At which strain along [0001] under uniaxial stress does the transverse strain of Pt6Si2Ge (P-6) come to 0.438 %, within 0.080 %? This was determined from PBEsol calculations in VASP. Within this study, runs can be made at -2, -1, +1 and +2 % and at no other setting.

A first calculation at +1 % results in −0.388 %. At this stage the result was too low. It is known that a crystal that is stretched in one direction usually shrinks across it, so −2 % was chosen next, giving 0.815 %.

The linear estimate from the last two runs is about −1.1 %. Choosing the nearest setting, −1 %, gives 0.401 %. No further settings were tried, as this value falls within the tolerance. The search thus required three runs.

Below, each run discussed in this section is listed in the sequence in which it was made.

```
strain (%)  transverse strain (%)
1                          −0.388
−2                          0.815
−1                          0.401
```